Data for point defects in crystals that contain platinum: locating a given change in volume per atom

This section records a search among 11 point defects in crystals that contain platinum for one with a change in volume per atom of 9.9 %, with a tolerance of 0.3 %. Candidates are calculated one after another with LDA using Quantum ESPRESSO.

The following table lists the distance to the site's neighbours of the candidates, drawn from calculations carried out earlier.

<table>
<tr><th>candidate</th><th>crystal structure</th><th>defect</th><th>mean distance to neighbours (Å)</th></tr>
<tr><td>NiPt</td><td>R-3m</td><td>Ir-doped, cell of 32 atoms</td><td>2.595</td></tr>
<tr><td>PtRu3</td><td>P-6m2</td><td>16.7% Ag, −1% biaxial strain in the (0001) plane</td><td>2.757</td></tr>
<tr><td>In2Pt10AsP</td><td>Pmmm</td><td>10% Ga</td><td>2.789</td></tr>
<tr><td>CuPt</td><td>P3m1</td><td>16.7% Co</td><td>2.584</td></tr>
<tr><td>PtTe2</td><td>CdI2 type</td><td>16.7% Sb</td><td>2.664</td></tr>
<tr><td>Pt5SiSb</td><td>P4/mmm</td><td>20% Ir</td><td>2.430</td></tr>
<tr><td>Pt2Ge</td><td>P-62m</td><td>16.7% Pd</td><td>2.689</td></tr>
<tr><td>PtSn2Se5S</td><td>Cm</td><td>20% As</td><td>2.635</td></tr>
<tr><td>PtSi</td><td>Pnma</td><td>25% Sb</td><td>2.799</td></tr>
<tr><td>Pd3PtSi2Ge2</td><td>Pm</td><td>25% Pb</td><td>2.767</td></tr>
<tr><td>Pt4Te4Se3S</td><td>P3m1</td><td>25% As</td><td>2.516</td></tr>
</table>

The choice is guided by earlier results for point defects in crystals that contain platinum: within that group, those with a larger distance to the site's neighbours mostly show a larger change in volume per atom.

The search starts with Pt5SiSb with 20% Ir, which gives −1.2 %. The result is below the target, which points to a crystal with a larger distance to the site's neighbours. PtRu3 with 16.7% Ag, whose distance to the site's neighbours is 2.757 Å, gives 2.6 %. That falls short, so the next candidate is PtSi with 25% Sb, with a larger distance to the site's neighbours of 2.799 Å. The calculation gives 9.8 %. Being within the tolerance, this crystal satisfies the search, and no further candidates are examined.